## Candidates for a given formation energy among crystals of three elements

The question addressed is which of 14 crystals of three elements has a formation energy of -0.93 eV/atom, within 0.05 eV/atom. The formation energy is calculated one candidate at a time with WC in SIESTA 5.4.2.

Each candidate is listed below with its mean atomic mass, which was known beforehand.

```
candidate  structure  mean atomic mass (u)
NbCuO3          R-3c                 40.89
SnPb3Te4       Pm-3m                156.34
Zn8Se3S5        P3m1                 57.52
HfNb7N8         P2/m                 58.81
Ag3Au3Sn2       Pmm2                143.99
MnRuO3           R3c                 40.80
Mg5Cd3Se8       P222                 68.16
Sc2GaN3         Immm                 33.61
MgGa2P2         R-3m                 45.14
Mg3ZnSe4        P3m1                 56.77
HgPb2Te3       P-3m1                166.30
Ca2InN          Cmcm                 52.25
HfNb2N3         P2/m                 67.72
SrSnPb2       P4/mmm                155.18
```

For crystals of three elements, it is known from earlier results that a higher mean atomic mass mostly goes with a higher formation energy. Candidates are chosen with this in mind. A first calculation was made for SnPb3Te4, giving -0.37 eV/atom. The last result lies above the target, which points to a crystal with a lower mean atomic mass. Ag3Au3Sn2, at 143.99 u, produces -0.04 eV/atom. Contrary to the rule of thumb, Ag3Au3Sn2 gave a value further from the target, which shows that the mean atomic mass does not decide the matter alone. The search was then continued. Since the result was too high, HfNb2N3 was chosen next for its lower mean atomic mass of 67.72 u. A value of -1.64 eV/atom was obtained. Since the result was too low, Mg5Cd3Se8 was chosen next for its higher mean atomic mass of 68.16 u. A value of -0.98 eV/atom was obtained. With this result, the crystal sought is identified, and the search is stopped.